The search covers 12 crystals that contain aluminium and seeks a minimum direct gap of 3.4 eV, within 0.2 eV. Each step is one r2SCAN calculation in VASP. From earlier calculations, the candidates have the following formation energies:

```
candidate   structure  formation energy (eV/atom)
LaY5Al2O12         Cm                      -3.776
Al2TeSe2           P1                      -0.842
ScAl2InO6          Cm                      -2.978
AlGa2AsP2       I-4m2                      -0.567
InAlN2           C2/m                      -0.523
AlAgHg2S4       I-42m                      -0.552
AlN          P6_3/mmc                      -1.581
Al8As5P3           P2                      -0.672
Al2GaInP4          Cm                      -0.580
ScAlO3            R-3                      -3.563
AlSbAsN           R3m                       0.355
AlIn5N6          P31m                      -0.369
```

The choice uses a trend from earlier results for crystals that contain aluminium: where the formation energy is higher, the minimum direct gap is mostly smaller. First candidate: LaY5Al2O12, with 5.2 eV. Since the value is too high, the next candidate has a higher formation energy: ScAl2InO6, with -2.978 eV/atom. Result: 3.4 eV. The search is over: this is the crystal sought. Total: two runs.